**Among crystals of space group R-3m, a crystal with the wanted maximum zone-centre phonon frequency without LO shift**

The task is to find, among 11 crystals of space group R-3m, a crystal whose maximum zone-centre phonon frequency without LO shift lies within 30.00 cm⁻¹ of 516.03 cm⁻¹. Candidates are calculated one after the other with MACE-MPA-0+D3(BJ) in MACE. Earlier calculations provide the bulk modulus for every candidate, as listed in the table.

| candidate | bulk modulus (GPa) |
|---|---|
| Zn3CdO4 | 173.1 |
| YSc2In2N5 | 176.1 |
| LiInS2 | 66.0 |
| ZrHf3O8 | 254.2 |
| MnBi2Te2Se2 | 39.8 |
| As2Te2Se | 30.1 |
| Si5PbN8 | 246.6 |
| Zr5SiN8 | 189.4 |
| NaTlSe2 | 39.2 |
| NaLaTe2 | 28.3 |
| Cs2HgS2O6 | 37.1 |

Among crystals of space group R-3m, a higher bulk modulus has mostly gone with a higher maximum zone-centre phonon frequency without LO shift in earlier results, and the search uses this as a guide. The first candidate is ZrHf3O8, and its maximum zone-centre phonon frequency without LO shift comes out as 661.35 cm⁻¹. This is too high, so a crystal with a lower bulk modulus is next: Zr5SiN8, whose bulk modulus is 189.4 GPa. It gives 670.82 cm⁻¹. With Zr5SiN8, the result moved in the wrong direction, so the bulk modulus does not fully determine the outcome. The search continues from here. With the value too high, a candidate with a lower bulk modulus follows. Zn3CdO4, whose bulk modulus is 173.1 GPa, gives 509.70 cm⁻¹. This crystal is the one that was looked for, and the search ends after three runs.